We search 13 crystals that contain chlorine for an effective electron mass of 0.37 mₑ, within 0.02 mₑ, using LDA calculations in CP2K 2026.2, one candidate after another. Before these calculations, the structures had been relaxed with another method, PBEsol. The table below lists the band gap of every candidate, taken from earlier calculations.

```
candidate         structure  band gap (eV)
Ca2SbCl                P3m1          1.232
NaAgCl2              P4/mmm          0.922
Cs2Tl2I3Cl3             R3m          0.504
Zn2CdHgP2BrCl            Cm          1.195
Cs4MgAs2Cl12           R-3m          2.992
CaH12Cl2O6             P321          5.380
Zn4Cd2Hg2P4BrCl3       Fmm2          1.181
Cs2AgSbCl6            Fm-3m          0.971
CsMg2TlCl6            P-6m2          4.230
MgTlCl3            P6_3/mmc          4.059
K2BrClO6                R3m          4.198
Cs4IClF2             P4/mbm          3.697
Zn4Cd2Hg2P4Br3Cl       Fmm2          1.175
```

Among crystals that contain chlorine, earlier results show that a larger band gap mostly goes with a larger effective electron mass. We use this to choose the next candidate. We start with Cs4IClF2. Its effective electron mass comes out as 0.53 mₑ. That is too high, so the next candidate should have a smaller band gap: Ca2SbCl, with 1.232 eV. It gives 0.31 mₑ. With the value below the target, Cs4MgAs2Cl12 is chosen for its larger band gap of 2.992 eV. It yields 0.53 mₑ. After three runs, the search stops without a match. The results so far and the rule behind the search say that the wanted crystal should have a band gap between 1.232 eV and 2.992 eV. None of the untried candidates falls in that range. The closest result was that of Ca2SbCl, with 0.31 mₑ.